Aim: find the biaxial strain in the (11-20) plane at which AlN (wurtzite) has a mean nearest-neighbour distance of 1.8885 Å, within 0.0006 Å, using MEAM in LAMMPS 22 Jul 2025. Calculations can be done at -4.5, -3, -1.5 and 0 % and at no other settings.

The first run, at −4.5 %, gives 1.8817 Å. Because stretching a crystal usually moves its atoms apart, a value that is too low points to −3 % as the next setting. It gives 1.8841 Å.

From the last two runs, a straight line points to about −0.3 %. Running at the nearest setting, 0 %, gives 1.8930 Å. Drawing a straight line through the last two results puts the target near −1.5 %. The closest available setting is −1.5 %, which gives 1.8882 Å. This meets the target of 1.8885 Å within tolerance, and no further runs are needed.